The question is which biaxial strain in the (110) plane gives PbTiO3 (P4mm) an in-plane stress of -1.79 GPa, to within 0.30 GPa, and it is answered by MACE-MPA-0 calculations in MACE 0.3.16. Calculations are available only at -2, -1, +1 and +2 %, so the answer has to be chosen from among these settings.

Starting at +2 %, the result is 3.18 GPa. As the value we have is too high, we use the fact that more stretching needs more tensile stress to decide where to go next. This points to -1 %, for which the calculation gives -1.67 GPa. This is within the tolerance, so the search ends here after two runs.